## Selection of a crystal of prescribed band gap from crystals that contain selenium

Which of 11 crystals that contain selenium has a band gap of 0.262 eV (tolerance 0.060 eV)? Candidates are evaluated sequentially with PBEsol in Elk 10.4.9. The calculations used structures relaxed at the HSE06 level.

The following table lists the known mean atomic mass of each candidate.

```
candidate,structure,mean atomic mass (u)
Cd2SeS,P3m1,83.96
GeSe2,I-42d,76.86
CuBSeS,I2_12_12_1,46.35
AlGaCu2Se4,I-4,67.46
Ga4Si2SeS,I-4,55.76
PbSe,rock salt,143.09
MgSe,zinc blende,51.64
AlGaAu2Se4,I-4,100.82
LiAsSe2,R3m,59.95
ScCuSe2,R-3m,66.61
NaAsSe2,R3m,63.96
```

Previous results for crystals that contain selenium establish a tendency for the band gap to be smaller where the mean atomic mass is higher. The search makes use of this.

The search starts with ScCuSe2: 0.837 eV. The next candidate, GeSe2, has a higher mean atomic mass of 76.86 u, chosen because the last result was too high. Its result is 1.693 eV. The rule of thumb fails for GeSe2, showing that mean atomic mass is an incomplete guide. Further candidates are evaluated. Since the result is too high, the next candidate has a higher mean atomic mass. PbSe, with 143.09 u, gives 0.281 eV. The crystal therefore matches the target of 0.262 eV within tolerance, after three runs.